This search looks through 9 films that contain sodium for an ionisation energy of 7.02 eV, within 0.10 eV. I ran r2SCAN calculations in VASP for one candidate after another.

The band gap of each candidate is known from earlier calculations and is listed below.

| candidate | crystal structure | film | band gap (eV) |
|---|---|---|---|
| Na4SeS(101) | P4/mmm | 11.5 Å | 2.817 |
| Cs2NaInCl6(110) | Fm-3m | 11.1 Å | 3.571 |
| CsNa2Bi(110) | Heusler | 11.5 Å | 0.438 |
| NaCl(001) | rock salt | 8.4 Å | 5.941 |
| Na3SbS4(001) | I-43m | 14.2 Å | 2.552 |
| NaSbO2(001) | C2/c | 10.9 Å | 2.031 |
| NaYS2(11-20) | R-3m | 4.0 Å | 3.585 |
| BaNa2S2(11-20) | P-3m1 | 11.4 Å | 2.883 |
| Na4ZnCdS4(001) | I222 | 5.4 Å | 2.816 |

For films that contain sodium, earlier results show that a larger band gap mostly goes with a higher ionisation energy, and I choose the next candidate on that basis. I began with Na4ZnCdS4(001), whose ionisation energy I calculated as 5.07 eV. Since the value falls short of the target, I took NaYS2(11-20), whose band gap is larger at 3.585 eV. The result was 5.83 eV. The result is below the target. Next came NaCl(001), with a larger band gap of 5.941 eV, which gave 7.04 eV. For NaCl(001) I obtained 7.04 eV, which meets the target. In total I needed three runs.